Screening crystals that contain cadmium by minimum direct gap

The aim was to find which of 13 crystals that contain cadmium had a minimum direct gap of 0.9 eV, within 0.1 eV. The minimum direct gap was calculated for one candidate at a time with r2SCAN+D3(BJ) in GPAW. Before these calculations, the structures were relaxed with PBEsol.

The table below gives the known mean atomic mass of every candidate.

| candidate | structure | mean atomic mass (u) |
|---|---|---|
| CdZnS2 | P3m1 | 60.5 |
| Zn2Cd2SeS3 | P3m1 | 66.3 |
| ZnCd3S4 | P-4m2 | 66.4 |
| ZnCdTeSe | P3m1 | 96.1 |
| CdTe | wurtzite | 120.0 |
| Ga3InCd2O8 | R-3m | 48.3 |
| CdSb2 | Pna2_1 | 118.6 |
| Cd5TeSe4 | Imm2 | 100.6 |
| ZnCdSn2O6 | R3 | 51.1 |
| HgCdTe2 | P3m1 | 142.1 |
| Cd3Hg3Se5S | P3m1 | 113.8 |
| Zn3Cd3Se5S | P3m1 | 80.0 |
| MgCdSeS | R3m | 61.9 |

Earlier data on crystals that contain cadmium linked a higher mean atomic mass with a smaller minimum direct gap in most cases. This relation, limited to crystals that contain cadmium, directed the search.

The search began with ZnCd3S4, which gave 1.7 eV. Since the value exceeded the target, Cd3Hg3Se5S was chosen for its higher mean atomic mass of 113.8 u. Its result was 0.2 eV. A linear estimate from the last two results placed the target near a mean atomic mass of 91.7 u. The closest candidate left was ZnCdTeSe, at 96.1 u, which gave 1.3 eV. A straight line through the two latest results set the target near a mean atomic mass of 102.5 u, so Cd5TeSe4, at 100.6 u, was calculated next. It gave 0.9 eV. With this result inside the tolerance, the crystal was identified and no further candidates were examined. The search used four runs.